**Progress on adjusting share of Se replaced by S to bring the lattice parameter a of Al2TeSe (single layer) to a target value**

At which share of Se replaced by S does Al2TeSe (single layer) reach a lattice parameter a of 3.88 Å, within 0.01 Å? We settle this with MACE-MPA-0 calculations done in MACE. The calculations can be done at 0, 33.3, 66.7 and 100 % and at no other settings.

The search begins at 33.3 %, with a result of 3.93 Å. That is too high, and one run does not tell us which way to go, so we made a second run at 66.7 %. It gives 3.91 Å.

The direction was right, but the step was too short. At 100 %, further along, the result is 3.88 Å. That result falls inside the tolerance, and the search ends after three runs.